**Search over strain along [100] under uniaxial stress for the uniaxial stress of Cu3AgO2 (Cmce)**

For Cu3AgO2 (Cmce), the strain along [100] under uniaxial stress is sought at which the uniaxial stress equals -0.79 GPa to within 0.07 GPa. The runs are done with PBEsol in VASP. The available settings are limited to -2, -1, +1 and +2 %.

The run at +1 % comes first and gives 0.29 GPa. So far the value was too high. The next setting, -1 %, lies on the side indicated by the fact that more stretching needs more tensile stress. Its result was -0.34 GPa. By a straight line through the two latest values, the target lies at about -2.4 %. At -2 %, the nearest setting, the result is -0.75 GPa. The value is close enough to the target, so no further run is needed. The search took three runs.